Our aim was to tune the biaxial strain in the (0001) plane until the mean nearest-neighbour distance of Ru3SiGe4 (P3m1) came within 0.0010 Å of 2.4075 Å. All runs were done in Quantum ESPRESSO with PBEsol. The runs were limited to -2.25, -1.5, -0.75 and 0 %, so no other settings were available to us.

The run at -0.75 % comes out at 2.4170 Å. Our current value is too high. From physics we expect that stretching a crystal usually moves its atoms apart. Following that, we chose -2.25 %, and it gave 2.4042 Å.

The target lies between the results at -2.25 % and -0.75 %, so we tried -1.5 %, which lies between them. It gives 2.4104 Å. The target of 2.4075 Å lies between the results for -2.25 % and -1.5 %, which are neighbouring settings, but neither result is within the tolerance. The closest one is -1.5 % with 2.4104 Å. A straight line between the two results would reach the target at about -1.85 %.